The task is to find the biaxial strain in the (110) plane at which WSi2 (I4/mmm) has a strain normal to the plane of 1.009 %, allowing a deviation of 0.100 %. To do so, we perform calculations with optB88-vdW in CP2K 2026.2. It should be kept in mind that runs are possible at -3, -1.5, +1.5 and +3 % and at no other settings.

We begin at +1.5 % and obtain −0.500 %. The value so far is too low. We know that a crystal that is stretched in a plane usually gets thinner across it, so the next setting to try is −3 %. It gives 1.053 %. This lies within the tolerance, and we stop the search at this point.